Here is how I found the thickness of a film with (100) faces at which Co2C (Pnnm) has a density of states near the Fermi level of 0.952 states/eV per atom, to within 0.010 states/eV per atom. All runs were done with PBEsol in GPAW 26.7.0. I should add that I can only run the calculations at 4.3, 6.5, 8.6 and 10.8 Å and at nothing in between.

My starting point was 10.8 Å, and the result there was 0.932 states/eV per atom. Because the run at the end of the range already gave too low a value, the remaining candidates all lay on one side of it. Of those, 6.5 Å was next, and it gave 0.999 states/eV per atom. Because the target falls between the values at 6.5 Å and 10.8 Å, the obvious next setting was 8.6 Å, which gave 0.956 states/eV per atom. Since this lies within the tolerance, the search was complete after three runs.